I am looking for the share of Sn replaced by Zr at which the density of Si2GeSn3N8 (Pm) comes to 4.7 g/cm³ (within 0.1 g/cm³), using PBEsol in VASP. For this question I am limited to the settings 0, 33.3, 66.7 and 100 %, and I cannot place runs between them.

At 33.3 % I get 5.0 g/cm³. The value is above the target, and with a single point I cannot tell which way to move. I tried 0 % next and got 5.3 g/cm³. A straight line through the last two runs reaches the target at about 67 %. The nearest available setting is 66.7 %, which gives 4.7 g/cm³. This meets the target within the tolerance, so I concluded the search after three runs.